**Screening crystals of three elements for a target formation energy**

Among 10 crystals of three elements, one with a formation energy of -1.75 eV/atom, within 0.07 eV/atom, is sought. Calculations use PBEsol in Quantum ESPRESSO, one candidate per run. The candidates, with their known mean atomic mass:

| candidate | structure | mean atomic mass (u) |
|---|---|---|
| Pb3As2O8 | C2 | 69.19 |
| Fe2CoCu | Cmmm | 58.54 |
| Cd3Te2S | P-3m1 | 104.08 |
| V4Co4N | Imm2 | 50.39 |
| ZnHgO2 | P3m1 | 74.49 |
| V2Te2O9 | Fdd2 | 38.54 |
| Cu4AuPd3 | Pmm2 | 96.30 |
| TiTaW2 | Pmmm | 149.12 |
| TiAl2Co | R3m | 40.19 |
| Si2N2O | Cmc2_1 | 20.04 |

For crystals of three elements, earlier results link a higher mean atomic mass to a higher formation energy in most cases. This trend guides which candidate comes next.

1. Starting with ZnHgO2, the calculated formation energy is -0.79 eV/atom.
2. V2Te2O9 follows, chosen for its lower mean atomic mass of 38.54 u. Result: -1.72 eV/atom.

With this result inside the tolerance, this crystal is the answer. The search ends.